**Worked example: the biaxial strain in the (001) plane at which In6As4PN (Pmm2) reaches a given density**

At what biaxial strain in the (001) plane does the density of In6As4PN (Pmm2) reach 5.420 g/cm³, to within 0.010 g/cm³? We answer this with calculations using PBE in CP2K 2026.2. Only the settings -2.4, -1.2, 0, +1.2 and +2.4 % can be computed. Intermediate values are not available.

Starting at 0 %, the result is 5.362 g/cm³. Our value is too low at this stage. Since stretching a crystal usually lowers its density, the next setting to try is −2.4 %, and it gives 5.483 g/cm³.

The straight line through the last pair of points crosses the target at about −1.2 %, so the next run is at −1.2 %, the nearest setting. It yields 5.420 g/cm³. This lies within the tolerance, so we are finished after three runs.